A search of crystals of space group C222 for a prescribed formation energy

Among 8 crystals of space group C222, we seek a crystal whose formation energy equals -0.644 eV/atom to within 0.100 eV/atom. Candidates are calculated one after the other with r2SCAN, using the unnamed plane-wave code.

The following table lists the candidates together with their mean nearest-neighbour distance, taken from earlier calculations.

```
candidate   mean nearest-neighbour distance (Å)
ZrTaMo2Si8                                2.527
Zr2HfTiO8                                 2.010
Al8Cu2AgAu                                2.568
Al5InAs6                                  2.473
Si4GeSnO12                                1.633
CoAuSn8                                   2.701
Ti2TaSi6                                  2.557
NbV2Si6                                   2.489
```

The selection relies on a trend found earlier for crystals of space group C222: a larger mean nearest-neighbour distance mostly accompanies a higher formation energy. Ti2TaSi6 is calculated first and gives -0.514 eV/atom. Being above the target, the result points to a crystal with a smaller mean nearest-neighbour distance. For ZrTaMo2Si8, with 2.527 Å, the calculation gives -0.392 eV/atom. Against the expected tendency, ZrTaMo2Si8 lies further from the target than the previous candidate. The mean nearest-neighbour distance is thus not the only factor, and the search goes on. Since the value is too high, the search moves to a smaller mean nearest-neighbour distance and takes NbV2Si6 (2.489 Å), which yields -0.462 eV/atom. The value lies above the target. Choosing a smaller mean nearest-neighbour distance, the next candidate is Al5InAs6 at 2.473 Å, giving -0.587 eV/atom. This crystal is therefore the one sought, and the search ends.